The question is which of the 10 crystals of space group I-42m that contain tellurium reaches a minimum direct gap of 0.67 eV within 0.05 eV. Each candidate gets its own calculation with r2SCAN in VASP.

For each candidate, the formation energy is already known from earlier calculations. The values follow.

| candidate | formation energy (eV/atom) |
|---|---|
| TiCdCu2Te4 | -0.401 |
| Zn4Te3Se | -0.626 |
| Ca2GaCuTe4 | -0.886 |
| Zn2GaCuTe4 | -0.455 |
| TiCu2HgTe4 | -0.318 |
| AlCd2AgTe4 | -0.501 |
| Ag2HgSiTe4 | -0.135 |
| CdCu2GeTe4 | -0.234 |
| In4GeP2Te | -0.276 |
| CdCu2SnTe4 | -0.278 |

Among crystals of space group I-42m that contain tellurium, those with a higher formation energy mostly have a smaller minimum direct gap. Earlier results show this. The search uses it. First comes Zn2GaCuTe4, with a minimum direct gap of 1.13 eV. The result is above the target, so a crystal with a higher formation energy comes next. This is CdCu2SnTe4, with -0.278 eV/atom. Its result is 0.16 eV. A straight line through the last two results reaches the target at a formation energy near -0.371 eV/atom. The closest candidate still left is TiCdCu2Te4 (-0.401 eV/atom), which gives 0.66 eV. This crystal is the one sought. No further candidates need checking.